A survey of crystals of space group I-42d in pursuit of a target lattice parameter a

Which of 9 crystals of space group I-42d has a lattice parameter a of 6.1125 Å, within 0.0600 Å? The lattice parameter a is calculated with optB88-vdW in VASP, one candidate at a time.

Each candidate's mean atomic mass is known from the outset and appears in the table below.

```
candidate  mean atomic mass (u)
AlCuTe2                      86
MgSiP2                       29
LiPN2                        16
GaCuSe2                      73
MgCdTe2                      98
SiO2                         20
InCuTe2                     108
MgSiAs2                      51
GaAgTe2                     108
```

In crystals of space group I-42d, as earlier calculations show, a higher mean atomic mass mostly coincides with a larger lattice parameter a. The search takes this tendency as its guide.

Calculated first, SiO2 has a lattice parameter a of 4.8818 Å.

With the value below the target, MgCdTe2 is chosen for its higher mean atomic mass of 98 u. Its result is 6.5269 Å.

The target should lie near a mean atomic mass of 78 u, by a straight line through the last two results. GaCuSe2 has 73 u, the nearest value left. The calculation gives 5.6733 Å.

Linear estimation gives a mean atomic mass of about 86 u for the target. Among the candidates left, AlCuTe2 lies nearest at 86 u, and its result is 6.0891 Å.

This crystal fulfils the requirement, and no further candidates need to be examined.